To find the biaxial strain in the (001) plane at which B2PN (P-4m2) has a mean nearest-neighbour distance of 1.732 Å, within 0.001 Å, a series of GFN1-xTB calculations was run in tblite. Runs can be performed at -2.4, -1.6, -0.8 and 0 %, and at no settings in between.

A first calculation at -0.8 % returns 1.740 Å. At this point the result is too high. It is known that stretching a crystal usually moves its atoms apart. This points the search toward -1.6 %, where the value is 1.732 Å. That value is close enough to the target of 1.732 Å, and no further runs are needed.